## On the share of As replaced by Sb required for a prescribed lattice parameter b of As2O3 (P2_1/c)

This section determines the share of As replaced by Sb at which the lattice parameter b of As2O3 (P2_1/c) equals 12.79 Å to within 0.08 Å, using PBE+D3(BJ) calculations in VASP 6.6.1. Only the settings 0, 37.5, 75 and 100 % are accessible to the calculations.

At 37.5 %, the first calculation yields 13.22 Å. This exceeds the target. To establish which way the value changes, a second run is made at 75 %, with the result 13.53 Å. The last step was in the wrong direction. A run on the other side, at 0 %, yields 12.81 Å. The result is within the tolerance, so the search is complete after three runs.